**Screening crystals of two elements by effective hole mass**

Which of 12 crystals of two elements reaches an effective hole mass of 0.465 mₑ, within 0.100 mₑ? We answer this with rev-vdW-DF2 in CP2K 2026.2, calculating one candidate at a time.

Earlier calculations supply these values of the band gap for the candidates:

```
candidate          band gap (eV)
SiGe2 (Imma)                0.43
InCl (I4/mmm)               1.57
TiO2 (I4_1/amd)             2.00
SiO2 (I4/mcm)               4.72
InP (zinc blende)           0.32
B2Te5 (I4/m)                0.66
BaSe3 (P4/mbm)              0.79
HfS2 (P4_2/nmc)             0.73
GaN (zinc blende)           1.42
Si3Ge7 (R3m)                0.31
TiO2 (rutile)               1.78
Cu2O (Pn-3m)                0.44
```

For crystals of two elements, earlier results link a larger band gap to a larger effective hole mass in most cases, and the choice of the next candidate follows this trend. First, we calculate SiO2 and obtain 2.659 mₑ. The result exceeds the target. We pick TiO2 (rutile), with a smaller band gap of 1.78 eV, and obtain 2.802 mₑ. The result for TiO2 (rutile) moves away from the target, against the rule of thumb, so the band gap is not all that counts. To bring the value down, the next candidate is Si3Ge7, with a smaller band gap of 0.31 eV. It gives 0.055 mₑ. The last two results, joined by a straight line, point to a band gap of about 0.53 eV. Of the candidates left, Cu2O lies closest with 0.44 eV. It gives 0.400 mₑ. The result falls within the tolerance of the target, so this crystal is the one sought, found after four runs.